## Screening of crystals of space group Immm for a target Young's modulus

Target: a Young's modulus of 153.2 GPa, within 9.0 GPa, among 12 crystals of space group Immm. Each candidate is calculated in turn with MACE-MPA-0+D3(BJ) in MACE 0.3.16. Earlier calculations give the following values of mean nearest-neighbour distance for the candidates.

| candidate | mean nearest-neighbour distance (Å) |
|---|---|
| SrCd2O3 | 2.2980 |
| SrZn2O3 | 2.1218 |
| Mg6SiGe2 | 2.7134 |
| Mg2SnSe3 | 2.7303 |
| Mg2SnTe3 | 2.9534 |
| Mg6SiSn2 | 2.7666 |
| YIn4N5 | 2.3325 |
| Si2GeSnO8 | 1.8326 |
| Li2AgCl3 | 2.5316 |
| SiSn3O8 | 1.9079 |
| Ba3SrO8 | 1.8778 |
| YSc2In2N5 | 2.2709 |

Among crystals of space group Immm, a larger mean nearest-neighbour distance has mostly gone with a lower Young's modulus in earlier results. The choice is guided by this.

1. Mg2SnSe3 is calculated first. Its Young's modulus comes out as 77.3 GPa.
2. To bring the result up, Li2AgCl3 is calculated next, with a smaller mean nearest-neighbour distance of 2.5316 Å. It gives 46.3 GPa.
3. The result for Li2AgCl3 moved away from the target, against the rule of thumb. So the mean nearest-neighbour distance is not all that counts. The search continues. Since the last value falls short of the target, a candidate with a smaller mean nearest-neighbour distance is chosen. SrZn2O3 (2.1218 Å) gives 156.4 GPa.

This crystal is the one sought, and the search ends.